## A search over the biaxial strain in its plane for a desired film height in NbSn2Se5S (single layer)

For NbSn2Se5S (single layer), the biaxial strain in its plane is to be found at which the film height equals 3.443 Å within 0.006 Å. To this end, a series of calculations is performed in VASP 6.6.1 with PBE. Runs were possible at -2, -1, 0, +1 and +2 % only, and the discussion below is confined to these settings.

At 0 %, the initial calculation yields a value of 3.387 Å.

This value is below the target, and a single run does not reveal in which direction the setting should change. A second calculation is therefore made at +2 %, giving 3.323 Å.

The straight line defined by the last two results crosses the target at roughly -1.8 %. The run at -2 %, the nearest setting, gives 3.447 Å.

This lies within the tolerance, and the search therefore ends after three runs.